At which strain along [001] under uniaxial stress does the mean nearest-neighbour distance of YAlO3 (Imma) reach 1.9780 Å, within 0.0007 Å? Calculations with PBE in CP2K are used to find out. No setting other than -0.75, 0, +0.75 and +1.5 % is available for a run.

A first calculation at 0 % yields 1.9733 Å. So far the result is too low. It is known that stretching a crystal usually moves its atoms apart. The search therefore moves to +1.5 %, which gives 1.9832 Å. By a linear estimate from the two most recent runs, the target lies at about +0.71 %. At +0.75 %, the nearest available setting, the result is 1.9781 Å. With the target at 1.9780 Å, the result falls within the tolerance. The search therefore stops.